Question: at which biaxial strain in the (0001) plane does the mean nearest-neighbour distance of SiSn (wurtzite) reach 2.6271 Å, within 0.0010 Å? Calculations with TPSS in VASP are used to find out. Runs can be done only at -0.5, 0, +0.5 and +1 %.

At 0 % the result is 2.6183 Å. Stretching a crystal usually moves its atoms apart. With the value too low, that points to +0.5 % as the next setting. Result: 2.6271 Å. Close enough to 2.6271 Å. Stopped after two runs.